Finding the biaxial strain in the (001) plane at which CdAg2 (I4/mmm) reaches a target in-plane stress

Here the task is to find which biaxial strain in the (001) plane gives CdAg2 (I4/mmm) an in-plane stress of 0.7 GPa, within 0.1 GPa, and PBEsol calculations in VASP do the work. Now, runs can be done at -1.5, -0.75, +0.75 and +1.5 %, but not at any other setting.

First we try +1.5 %. That gives 1.4 GPa. The value so far is too high, and since more stretching needs more tensile stress, the next setting to try is +0.75 %, which gives 0.7 GPa. That is within the tolerance of the target, so the search stops here.